Calculations with r2SCAN in VASP are used to find, among 8 crystals that contain hafnium, one with a band gap of 5.376 eV within 0.200 eV. Each calculation treats a single candidate. The crystal structures had previously been relaxed with PBEsol. The following table lists the candidates together with the mean atomic mass of each, already known.

| candidate | mean atomic mass (u) |
|---|---|
| HfSi2O6 (C222) | 37 |
| Hf3Nb2 (P3m1) | 144 |
| HfNbNi2 (P4/mmm) | 97 |
| HfTiO2 (R-3m) | 65 |
| HfSiO4 (P-6m2) | 45 |
| KHf2BiO6 (Pmm2) | 70 |
| ZrHfO4 (P2_1/c) | 56 |
| ZrHfTi2Si4 (Pm) | 60 |

The selection relies on a trend found earlier for crystals that contain hafnium: a higher mean atomic mass mostly accompanies a smaller band gap.

The first calculation, for HfNbNi2, yields a band gap of 0.000 eV. Being below the target, the result points to a crystal with a lower mean atomic mass. For HfSi2O6, with 37 u, the calculation gives 5.496 eV. This crystal is therefore the one sought, and the search ends.